**Reaching a chosen minimum direct gap in Si3Ge (Fmm2) by adjusting thickness of a hydrogen-capped film with (100) faces**

The question here concerns Si3Ge (Fmm2): what thickness of a hydrogen-capped film with (100) faces brings its minimum direct gap to 1.3 eV, give or take 0.1 eV? Calculations with PBEsol, carried out in GPAW, provide the answer. The calculations, however, can only be carried out at 5.8, 7.8, 9.7 and 11.7 Å, and at no other settings.

Starting at 5.8 Å, we obtain 1.8 eV.
The first run already used a setting at one end of the available range, and its value came out too high. Only settings on one side of it are therefore left to try, so the search moves on to 9.7 Å, which gives 1.0 eV.
With the target enclosed by the runs at 5.8 Å and 9.7 Å, the next choice is 7.8 Å, between these two settings. There the result is 1.3 eV.
The run at 7.8 Å gives 1.3 eV, which meets the target of 1.3 eV. In total, three runs were needed.